**Tuning the maximum atomic spin moment of CrNiAs (P-62m) by varying the biaxial strain in the (0001) plane**

At which biaxial strain in the (0001) plane does the maximum atomic spin moment of CrNiAs (P-62m) reach 2.94 μB, within 0.01 μB? Answered by PBE calculations in SIESTA. Choice of setting is restricted to -3.6, -2.4, -1.2 and 0 %.

At -3.6 % the result is 2.89 μB.

With the first run at an end of the range and its value too low, only one direction is left. Running -2.4 % gives 2.94 μB.

The target of 2.94 μB is met within tolerance, so the search stops here.